We seek, among 9 crystals of space group P2_13, a crystal whose minimum optical phonon frequency is 93 cm⁻¹, to within 5 cm⁻¹. Candidates are calculated one after another with PBE in the unnamed plane-wave code.

Previous calculations supply the mean nearest-neighbour distance for all candidates. They are listed below.

```
candidate,mean nearest-neighbour distance (Å)
FeSi,2.27
AlAg,2.68
AlNi,2.41
IrSi,2.48
RuSi,2.39
CoGe,2.38
PtSi,2.46
CoSi,2.32
AlCo,2.38
```

Among crystals of space group P2_13, a larger mean nearest-neighbour distance has in earlier results mostly gone together with a lower minimum optical phonon frequency. The search draws on this tendency.

We begin with AlNi, which gives 155 cm⁻¹. Since the value is too high, the next candidate should have a larger mean nearest-neighbour distance. For IrSi (2.48 Å), the result is 112 cm⁻¹. The next candidate, AlAg, has a larger mean nearest-neighbour distance of 2.68 Å, since the last result was too high. It gives 55 cm⁻¹. The search ends without a match. On the results so far and the rule that guided the search, the wanted crystal should have a mean nearest-neighbour distance between 2.48 Å and 2.68 Å. None of the untried candidates lies in that range. The closest result was that of IrSi, at 112 cm⁻¹.